A target Debye temperature among crystals of space group Cm

We search 12 crystals of space group Cm for a Debye temperature of 580.05 K, within 20.00 K, calculating one candidate after another with MACE-MPA-0+D3(BJ) as implemented in MACE. For reference, the following table lists the volume per atom of each candidate, taken from earlier calculations.

| candidate | volume per atom (Å³) |
|---|---|
| ScAlO3 | 10.5 |
| MnCdSe2 | 26.9 |
| AlGa3O6 | 10.3 |
| In2GeSnO7 | 14.0 |
| ZnBeHgTe3 | 28.1 |
| Hg7Te5SeS | 33.1 |
| KLaC2O6 | 13.9 |
| Mg4ZnCdO6 | 12.6 |
| MgZnHgTe3 | 32.3 |
| Zn3In3As2PTe3 | 28.0 |
| Mg2SiGeO6 | 9.7 |
| Mg3Zn2CdO6 | 12.6 |

Earlier work on crystals of space group Cm suggests a helpful rule for them: where the volume per atom is larger, the Debye temperature is mostly lower. This guides the choice.

The first candidate is KLaC2O6, with a Debye temperature of 314.65 K. That is too low, so we turn to a crystal with a smaller volume per atom: Mg2SiGeO6, whose volume per atom is 9.7 Å³. It gives 580.56 K. So this crystal is the one sought, found in two runs.